Here we ask which of 11 crystals that contain gallium comes within 0.600 Å³ of a volume per atom of 9.471 Å³. Calculations with SevenNet-0 in SevenNet are run for one candidate after another. The mean atomic mass of the candidates is already available and is listed here.

\begin{tabular}{lr}
\hline
candidate & mean atomic mass (u) \\
\hline
GaIn4Bi3As2 (I-4m2) & 131 \\
MnGaCo2 (Heusler) & 61 \\
Ga4P3F3 (Cm) & 43 \\
Al2Ga5Sb4P3 (R3m) & 70 \\
Ga2Ni2Sn (P4/mbm) & 75 \\
GaInAs2 (R3m) & 84 \\
Ga3BP4 (P-43m) & 43 \\
YZnGaO4 (R3m) & 41 \\
ZnCrGaFe (P4mm) & 61 \\
Al3GaO6 (R3) & 25 \\
GaInBAs3 (P3m1) & 70 \\
\hline
\end{tabular}

Among crystals that contain gallium, a higher mean atomic mass usually goes with a larger volume per atom, according to earlier results. This helps us decide which candidate to try next.

The first candidate is YZnGaO4, and its volume per atom comes out at 12.770 Å³. That is too high, so next we take a crystal with a lower mean atomic mass: Al3GaO6, whose mean atomic mass is 25 u. It gives 9.063 Å³. This crystal matches the target of 9.471 Å³, so the search ends after two runs.